A target Young's modulus among crystals that contain molybdenum

Which of 11 crystals that contain molybdenum has a Young's modulus of 585 GPa, within 20 GPa? The Young's modulus is calculated with PBEsol in the unnamed plane-wave code, one candidate at a time.

Previous work has computed the volume per atom for each candidate. The table collects these values.

```
candidate	volume per atom (Å³)
TiTaIrMo (F-43m)	15.389
V3MoC2 (P-3m1)	11.019
TaVMoC2 (R3m)	11.237
Mo2N (P-31m)	11.969
AlMoC2 (P-6m2)	11.372
TaWMoC2 (R3m)	11.827
TiAlWMo (F-43m)	15.282
AgIrRuMo (P3m1)	14.762
Mo5B6 (Cmmm)	9.727
Nb2V3Mo (R-3m)	15.239
V3MoN4 (P-6m2)	8.739
```

The choice of candidates draws on a trend seen in crystals that contain molybdenum. There, a larger volume per atom mostly goes with a lower Young's modulus.

1. We start with AgIrRuMo. The calculation gives 251 GPa.
2. The result is too low. The next pick is Mo5B6, with a smaller volume per atom of 9.727 Å³. It returns 508 GPa.
3. That is too low, so the next candidate should have a smaller volume per atom. The choice is V3MoN4, whose volume per atom is 8.739 Å³. It gives 659 GPa.

Here the search comes to an end. The results and the guiding rule suggest that the volume per atom of the wanted crystal lies between 8.739 Å³ and 9.727 Å³. Every untried candidate lies outside that range. The best result, 659 GPa, belonged to V3MoN4. That closes the search after three runs.